# Searching crystals that contain tungsten for a target formation energy

The task is to find, among 10 crystals that contain tungsten, a crystal with a formation energy of -0.40 eV/atom, to within 0.02 eV/atom, calculating one candidate at a time with PET-OMat-S in UPET.

To start with, this is the mean nearest-neighbour distance of each candidate from earlier calculations:

```
candidate   structure  mean nearest-neighbour distance (Å)
VCr2WN2          P4mm                               2.0196
Co3Ni3W2         Pmmm                               2.5188
NbW2            P-3m1                               2.7872
W2SiGe3          Amm2                               2.6703
Hf2TaNbWC5         Cm                               2.2319
Cr2WMoN2         P4mm                               2.0467
ZnCdW2Se8          P2                               2.5029
W4Mo3            C2/m                               2.7474
Nb2W2As3P5         Cm                               2.5003
CoIrW6           Pm-3                               2.5422
```

Earlier results for crystals that contain tungsten show that a larger mean nearest-neighbour distance mostly goes with a higher formation energy, and we use that to pick the next candidate.

Beginning with ZnCdW2Se8, we get a formation energy of -0.17 eV/atom. We're above the target, so we pick Hf2TaNbWC5, whose mean nearest-neighbour distance of 2.2319 Å is smaller. That gives -0.63 eV/atom. Since that is too low, Nb2W2As3P5, with a larger mean nearest-neighbour distance of 2.5003 Å, is next. Result: -0.40 eV/atom. This is the one we wanted, and the search ends after three runs.